Which of the crystals of space group P3m1 has the wanted density of states near the Fermi level

Among 10 crystals of space group P3m1, I looked for one with a density of states near the Fermi level of 0.067 states/eV per atom, within 0.010 states/eV per atom. I calculated the density of states near the Fermi level with RPBE in GPAW 26.7.0, one candidate at a time. The geometries were relaxed with r2SCAN in a separate step before I ran these calculations.

Each candidate is listed below with its mean atomic mass, known in advance.

| candidate | mean atomic mass (u) |
|---|---|
| AlInSbN | 69.4 |
| Ga2PN | 46.1 |
| Si2Ge5Sn | 67.3 |
| SiGe5Sn2 | 78.6 |
| GaInSbN | 80.1 |
| WGeC2 | 70.1 |
| TaWC2 | 97.2 |
| WSiC2 | 59.0 |
| Ta3VC2 | 103.0 |
| SiSn2Pb5 | 162.7 |

I chose candidates using a trend from earlier results for crystals of space group P3m1. Within this group, a higher mean atomic mass is mostly accompanied by a higher density of states near the Fermi level.

1. First I calculated SiSn2Pb5 and got 0.273 states/eV per atom.
2. Since the result was too high, the next candidate needed a lower mean atomic mass. I chose Ta3VC2, with 103.0 u, and got 0.326 states/eV per atom.
3. Against the rule of thumb, Ta3VC2 took the value further from the target. The mean atomic mass evidently does not decide everything, but I continued the search. Since the result was too high, the next candidate needed a lower mean atomic mass. I chose Ga2PN, with 46.1 u, and got 0.067 states/eV per atom.

Ga2PN gives 0.067 states/eV per atom, close enough to 0.067 states/eV per atom. In total I needed three runs.